# Finding the pressure that gives Co5Si3Ge2 (P4/mmm) the wanted mean nearest-neighbour distance

We're searching for the pressure that gives Co5Si3Ge2 (P4/mmm) a mean nearest-neighbour distance of 2.378 Å, plus or minus 0.001 Å, by running PBEsol in the unnamed plane-wave code at several settings. The set of possible runs is limited to 0, 2, 4, 6 and 8 GPa.

Starting at 4 GPa, the result is 2.384 Å.

The value so far is too high. We know that pressure usually brings the atoms closer together, so the next setting should lie on the side that corrects this. That points to 6 GPa, which gives 2.378 Å.

This result is within the tolerance, which ends the search.